# Ta3NbO10 (Pm): setting the effective electron mass by means of pressure

The pressure is varied until the effective electron mass of Ta3NbO10 (Pm) equals 0.570 mₑ to within 0.004 mₑ. Each run is a calculation with PBEsol in the unnamed code. The set of admissible settings is restricted to 0, 5, 10, 15 and 20 GPa.

A first calculation is carried out at 0 GPa. It gives 0.602 mₑ. At the extreme setting used first, the computed value is too high. The remaining settings lie on a single side, and 5 GPa is taken next. It gives 0.568 mₑ. This result is within the tolerance, and the search ends after two runs.